Tuning the net spin moment per atom of Mn4SiGe3 (R3) by biaxial strain in the (11-20) plane

The net spin moment per atom of Mn4SiGe3 (R3) is to reach 0.995 μB, within 0.004 μB, by choice of the biaxial strain in the (11-20) plane. Runs use PBE in the unnamed plane-wave code. Calculations can be run at -1.5, 0, +1.5 and +3 % only.

A first run at 0 % yields 0.958 μB. Too low, with no direction known from one run. A second run at −1.5 % yields 0.910 μB.

The last two runs, joined by a straight line, put the target at about +1.2 %. The run at +1.5 %, nearest available, gives 0.981 μB. Going further, to +3 %, gives 0.994 μB. That is close enough to the target, so the search stops here.